**Target effective hole mass among crystals that contain indium**

Here I try to find, out of 10 crystals that contain indium, one whose effective hole mass is 0.181 mₑ within 0.007 mₑ. Each candidate is calculated separately with r2SCAN+D3(BJ) in VASP 6.6.1.

From earlier calculations, I already have the minimum direct gap for every candidate:

| candidate | structure | minimum direct gap (eV) |
|---|---|---|
| AlGa2In3Se3S3 | Cm | 1.3 |
| Ga3InSe3S | P3m1 | 1.1 |
| AlInP2 | P-4m2 | 2.1 |
| In6Te2Se3S | Cm | 0.8 |
| GaInTeSe | P6_3mc | 0.4 |
| In4TeSe2S | Cm | 0.8 |
| InB6N7 | Fmm2 | 3.9 |
| GaIn3Te4 | Pm | 0.6 |
| Ga2In6Te3Se5 | Pm | 0.6 |
| AlIn2Se3 | P1 | 1.4 |

I chose candidates with this in mind: among crystals that contain indium, earlier results show that the effective hole mass is mostly larger where the minimum direct gap is larger.

I start with AlInP2, whose effective hole mass comes out at 0.286 mₑ. That is too high, so I take a crystal with a smaller minimum direct gap next: AlIn2Se3, with 1.4 eV. It gives 0.326 mₑ. The result for AlIn2Se3 moved away from the target, against the rule of thumb, so the minimum direct gap is not all that counts. I continue the search. To bring the value down, I pick In6Te2Se3S, with a smaller minimum direct gap (0.8 eV), and get 0.255 mₑ. Since the value is above the target, I choose GaIn3Te4, whose minimum direct gap is smaller at 0.6 eV. Its result is 0.183 mₑ. This is the crystal I was looking for.